Tuning the volume per atom of Si5GeN8 (Pm) through the strain along [100] under uniaxial stress

We search for the strain along [100] under uniaxial stress that gives Si5GeN8 (Pm) a volume per atom of 11.04 Å³ within 0.01 Å³. The volume per atom is calculated with PBE in VASP 6.6.1. Only the settings -2, -1, 0, +1 and +2 % are available for calculation.

Starting at 0 %, the result is 10.94 Å³.

The last result was too low. The relevant physical fact is that stretching a crystal usually gives it more volume. Accordingly, +1 % was chosen next. This run gave 10.99 Å³.

A linear estimate gives about +2.0 %. The nearest setting that can be used is +2 %. It gives 11.04 Å³.

The target is met within the tolerance. The search ends with this run.